# Maximum zone-centre phonon frequency without LO shift as a selection criterion for crystals of space group P4/mmm

The aim is to identify which of 13 crystals of space group P4/mmm has a maximum zone-centre phonon frequency without LO shift of 252 cm⁻¹ within 20 cm⁻¹. Candidates are calculated one after another with PET-OMat-S in UPET 0.3.1. For all candidates, the mean atomic mass is available in advance, as listed below.

| candidate | mean atomic mass (u) |
|---|---|
| Sr2ZrCrO6 | 41.4 |
| InAu2Pd | 153.8 |
| PrMnSO2 | 52.0 |
| Ba2NbAlSe6 | 86.8 |
| Mn2Cr2C | 45.2 |
| K2OsMoO6 | 46.0 |
| CsLiPb2Cl6 | 76.7 |
| RbYCr2O6 | 37.4 |
| ScVPb2O6 | 60.6 |
| Cr2CoPd | 67.3 |
| La6AlSn | 122.4 |
| Al5Co4Pt | 56.6 |
| Mg4P2Se | 34.0 |

Earlier results for crystals of space group P4/mmm show that those with a higher mean atomic mass mostly have a lower maximum zone-centre phonon frequency without LO shift. This is used to guide the choice of candidates.

The first candidate is La6AlSn, for which a maximum zone-centre phonon frequency without LO shift of 164 cm⁻¹ is obtained.

The last result falls short of the target. A candidate with a lower mean atomic mass is therefore calculated: Ba2NbAlSe6 (86.8 u), which yields 215 cm⁻¹.

Drawing a straight line through the last two points, the target should sit near a mean atomic mass of 61.0 u. ScVPb2O6 is nearest among those left, with 60.6 u, and comes out at 704 cm⁻¹.

A linear estimate from the last two results places the target near a mean atomic mass of 84.8 u. The closest remaining candidate is CsLiPb2Cl6, at 76.7 u, which yields 249 cm⁻¹.

The target is met by CsLiPb2Cl6, with a value of 249 cm⁻¹. The search required four runs.